## On the biaxial strain in the (0001) plane required for a target minimum optical phonon frequency in Mg2CdAsP (P3m1)

This section determines the biaxial strain in the (0001) plane at which the minimum optical phonon frequency of Mg2CdAsP (P3m1) reaches 100.91 cm⁻¹, within 0.40 cm⁻¹. The answer is obtained from PBE calculations in VASP 6.6.1. The available runs are restricted to the settings -1.2, 0, +1.2 and +2.4 %.

The search starts at 0 %, where the result is 105.90 cm⁻¹. This is above the target, and a single run does not show in which direction to move. A second run is therefore made at +2.4 %. It gives 100.84 cm⁻¹. The result agrees with the target of 100.91 cm⁻¹ within the tolerance, so no further run is needed.